## Tuning the band gap of BaSrTi2O6 (Pm) through the pressure

The aim is to find the pressure at which BaSrTi2O6 (Pm) has a band gap of 4.238 eV, to within 0.010 eV. The runs use PBE0 in VASP. The geometries used here had been relaxed with PBE first. Only a fixed set of settings can be run here: 0, 2, 4 and 6 GPa.

We start at 0 GPa and get 4.402 eV.

We started at the end of the range, and the result came out too high. That leaves settings on one side only. Next is 4 GPa, which gives 4.234 eV.

Close enough to the target of 4.238 eV. The search ends after two runs.

An interpolation between the runs suggests that 4.238 eV is hit exactly at about 3.90 GPa.